# Setting the minimum direct gap of SrSnO3 (cubic perovskite) by varying the pressure

For SrSnO3 (cubic perovskite), the minimum direct gap depends on the pressure. The aim is a minimum direct gap of 2.220 eV, within 0.040 eV. We calculate it with PBEsol in FLEUR MaX-R8.1. The choice of setting is limited. A run can be made at 0, 2.5, 5 and 10 GPa only.

The first setting is 2.5 GPa. It gives 2.453 eV. The value is above the target. The direction to move is not yet known, so we try 5 GPa. The result is 2.651 eV. A linear estimate from the last two results points to about -0.4 GPa. We take the closest setting, 0 GPa, and obtain 2.247 eV. This is within the tolerance. No further run is needed.